The task is to pick from 8 crystals of space group P1 one whose Young's modulus is 24.0 GPa, to within 5.0 GPa. I run MACE-MPA-0 calculations in MACE 0.3.16 for one candidate after another. For each candidate I already know the volume per atom from earlier calculations:

| candidate | volume per atom (Å³) |
|---|---|
| TaNbSb2O10 | 12.31 |
| MgGeSbAs | 28.79 |
| Na2Ga2Si3GeO12 | 11.18 |
| TiGe3N4O2 | 14.71 |
| ZnCd2Hg3Te6 | 35.58 |
| Si3SnO8 | 19.24 |
| SiGe3C2S2O2 | 17.32 |
| Ti3GeN4O2 | 16.25 |

Among crystals of space group P1, a larger volume per atom has mostly gone with a lower Young's modulus in earlier results, and this guides my choice.

I begin with Ti3GeN4O2 and get a Young's modulus of 73.8 GPa. Too high. I move to a larger volume per atom and choose Si3SnO8 (19.24 Å³), which gives 40.4 GPa. The result is above the target. Next I try MgGeSbAs, whose volume per atom is larger (28.79 Å³), and obtain 25.7 GPa. With this I have found the crystal for the target of 24.0 GPa after three runs.